**The biaxial strain in the (001) plane at which Mg2SiSnN4 (I-4) reaches a target minimum direct gap**

The question is which biaxial strain in the (001) plane gives Mg2SiSnN4 (I-4) a minimum direct gap of 3.54 eV, within 0.01 eV. It is answered by calculations with HSE06@PBE, carried out in GPAW 26.7.0. Each structure had first been relaxed with PBEsol. Calculations are available only at the following settings: 0, +1.5, +3 and +4.5 %.

Starting at 0 %, the result is 3.69 eV. The first run was made at a setting at one end of the range, and its value was too high, so only settings on one side remain. The next run therefore uses +1.5 %, which gives 3.64 eV. Drawing a straight line through the last two results gives about +4.5 % for the target. The run is made at +4.5 %, the nearest available setting, and yields 3.45 eV. A linear estimate based on the last two runs gives about +3.1 %. Taking the nearest available setting, +3 %, the result is 3.54 eV. As this falls within the tolerance, the search is complete.